Which strain along [100] under uniaxial stress gives Si3Ge3Sn2 (Cm) the volume per atom I want

At which strain along [100] under uniaxial stress does the volume per atom of Si3Ge3Sn2 (Cm) reach 24.533 Å³, within 0.040 Å³? I answered this with PBEsol calculations in the unnamed plane-wave code. The only settings available for runs are -2.4, -1.2, 0, +1.2 and +2.4 %.

At -1.2 % the result is 24.175 Å³. The result so far is too low. Since stretching a crystal usually gives it more volume, I moved to 0 %, which gives 24.345 Å³. The linear estimate from the last two points is about +1.3 %. I ran the closest available setting, +1.2 %, and got 24.528 Å³. That is close enough to 24.533 Å³, so I ended the search here.